Goal: a volume per atom of 11.4 Å³, with a tolerance of 0.4 Å³. Candidates: 11 crystals that contain oxygen. Method: MACE-MPA-0+D3(BJ) in MACE, one crystal per run.

Already at hand is the mean atomic mass of every candidate:

```
candidate             mean atomic mass (u)
SiGe3O8 (P3m1)                       31.16
BaMnO3 (P6_3mc)                      48.05
ScInO3 (R3c)                         41.55
BaTiO3 (R3m)                         46.64
La2YScO6 (P3m1)                      50.77
Li3AsO4 (Pmn2_1)                     19.97
ZnWO4 (F-43m)                        52.20
AlGaO3 (R-3c)                        28.94
CaMgO4 (P2_1/c)                      21.40
Na2PbO2 (P2_12_12_1)                 57.04
KCuH2O2 (C2)                         22.78
```

Earlier results for crystals that contain oxygen show that a higher mean atomic mass mostly goes with a larger volume per atom. This guides the choice. Starting with BaTiO3 gives 13.1 Å³. To bring the value down, the next candidate has a lower mean atomic mass: ScInO3 (41.55 u). It returns 12.4 Å³. Linear estimate from the last two results: a mean atomic mass near 34.28 u. Of the remaining candidates, SiGe3O8, at 31.16 u, comes nearest. Result: 20.1 Å³. Against the tendency, SiGe3O8 landed further from the target. Clearly mean atomic mass alone does not decide. To bring the value down, the next candidate has a lower mean atomic mass: Li3AsO4 (19.97 u). It returns 10.6 Å³. A straight line through the last two results puts the target at a mean atomic mass of about 20.91 u. Closest among those left is CaMgO4 (21.40 u), which gives 11.3 Å³. With this result, the crystal sought is identified.